The aim is to find the thickness of a film with (110) faces at which AgPS3 (C2/m) has an electron affinity of 4.237 eV, to within 0.007 eV. The runs use PBE in VASP 6.6.1. Only the settings 5.7, 11.3, 17 and 22.6 Å are available, so the search is limited to these values.

The search opens with a run at 17 Å, which gives 4.277 eV. Too high so far. To learn which way to move, we add a run at 5.7 Å, which gives 4.141 eV. The results at 5.7 Å and 17 Å enclose the target. Next comes 11.3 Å, between them, which gives 4.238 eV. That is within the tolerance, and the search ends after three runs.